For LaFeO3 (R-3c), we seek the pressure giving a maximum atomic spin moment of 3.279 μB, with a tolerance of 0.020 μB, from SCAN calculations carried out in VASP. The geometries entering these calculations had been relaxed with PBEsol. Calculations are available only at 0, 4, 8 and 12 GPa.

A first run at 12 GPa returns 3.167 μB. Because the first run, at the end of the range, produced a value below the target, the search continued on the only side left. The run at 4 GPa gave 3.538 μB.

A straight line through the two most recent points meets the target near 9.6 GPa. The run at 8 GPa, the nearest possible setting, yields 3.271 μB. This result lies within the tolerance, which ends the search after three runs.